**Determination of the biaxial strain in the (001) plane at which In4AsP3 (Cm) attains a specified volume per atom**

At what biaxial strain in the (001) plane does the volume per atom of In4AsP3 (Cm) reach 26.63 Å³, within 0.02 Å³? Calculations with rSCAN in VASP 6.6.1 are used to answer this. Only the settings 0, +0.5, +1 and +1.5 % may be used for the runs.

A first run at 0 % gives 26.34 Å³.
The last value was too low, and stretching a crystal usually gives it more volume. Accordingly, +1 % is tried next and yields 26.63 Å³.
That result lies within the tolerance, and the search is complete.